# Finding the share of P replaced by As that gives GaP (zinc blende) a desired volume per atom

At which share of P replaced by As does the volume per atom of GaP (zinc blende) come to 22.982 Å³, within 0.100 Å³? We settle this by calculations with PBE in VASP 6.6.1. Calculations are available only at the following settings: 0, 25, 50, 75 and 100 %.

The search opens with a run at 100 %, which gives 23.736 Å³. Starting at the limit of the range, the first run gave too high a value. The remaining settings all lie on one side of it. Of these, 50 % comes next. Its run gives 22.231 Å³. The last two runs, joined by a straight line, suggest about 75 %. We therefore try 75 %, the nearest available setting, which gives 22.973 Å³. This is close enough to 22.982 Å³ to end the search, which took three runs in total.